Using HSE06@PBE in GPAW, we work through 12 films that contain silicon, one at a time, in search of an ionisation energy of 7.55 eV within 0.10 eV. We use crystal structures that were relaxed beforehand with PBE.

Earlier calculations give the band gap of each candidate, as the following table lists.

```json
[
  {"candidate": "MgSiO3(100)", "crystal structure": "C2/m", "film": "15.6 Å", "band gap (eV)": 4.941},
  {"candidate": "SiS2(110)", "crystal structure": "I-42d", "film": "12.0 Å", "band gap (eV)": 3.585},
  {"candidate": "Si3Sn(11-20)", "crystal structure": "R3m", "film": "8.1 Å, H-capped", "band gap (eV)": 1.757},
  {"candidate": "CdSiAs2(110)", "crystal structure": "I-42d", "film": "4.2 Å", "band gap (eV)": 1.628},
  {"candidate": "SiO2(100)", "crystal structure": "–", "film": "13 Å, O at the surface", "band gap (eV)": 6.533},
  {"candidate": "Y2Si2SO6(110)", "crystal structure": "–", "film": "11 Å, S at the surface", "band gap (eV)": 5.421},
  {"candidate": "Y2Si3N4O3(100)", "crystal structure": "P-42_1m", "film": "11.5 Å", "band gap (eV)": 2.871},
  {"candidate": "Si2GeN4(010)", "crystal structure": "P2_1/m", "film": "4.5 Å", "band gap (eV)": 1.765},
  {"candidate": "SiGe2(100)", "crystal structure": "C2/m", "film": "18.0 Å, H-capped", "band gap (eV)": 1.294},
  {"candidate": "ZnSiO3(100)", "crystal structure": "C2/m", "film": "17.8 Å", "band gap (eV)": 3.106},
  {"candidate": "Si4GeSn(100)", "crystal structure": "Imm2", "film": "8.1 Å, H-capped", "band gap (eV)": 1.575},
  {"candidate": "Lu2Si2O7(110)", "crystal structure": "C2/m", "film": "15.9 Å", "band gap (eV)": 5.897}
]
```

Among films that contain silicon, a larger band gap mostly goes with a higher ionisation energy, according to earlier results. The search uses this to pick the next candidate. We begin with Y2Si3N4O3(100), which gives 5.36 eV. This is too low, so we turn to a crystal with a larger band gap: Y2Si2SO6(110), with 5.421 eV, which gives 7.49 eV. With this value within the tolerance, the search has found its crystal after two runs.